The question here is at which pressure the volume per atom of K5LiSe3 (P-62m) reaches 30.5 Å³, within 0.3 Å³. Calculations with PET-MAD-S 1.6 in UPET answer it. One thing to be aware of is that the setting cannot be varied freely. Runs are possible at 0, 1, 2 and 3 GPa and at no other values.

At 0 GPa, the starting point, the result is 35.3 Å³. The current result is too high, and pressure lowers the volume per atom. Putting those two together, the next setting to try was 2 GPa. It gave 30.7 Å³. This result is within the tolerance, which ends the search.